# Search over strain along [11-20] under uniaxial stress for a set Fermi velocity in MgB2 (P6/mmm)

Target: a Fermi velocity of 8.247 ×10⁵ m/s for MgB2 (P6/mmm), within 0.004 ×10⁵ m/s. The setting varied is strain along [11-20] under uniaxial stress, and each run uses RPBE in SIESTA. No settings other than -1.5, -1, -0.5 and 0 % are available for calculation.

The first run, at 0 %, gives 8.237 ×10⁵ m/s. An extreme setting was tried first and gave too low a value. The remaining options all lie on one side, so −0.5 % comes next: 8.247 ×10⁵ m/s. This is within the tolerance, so the search ends.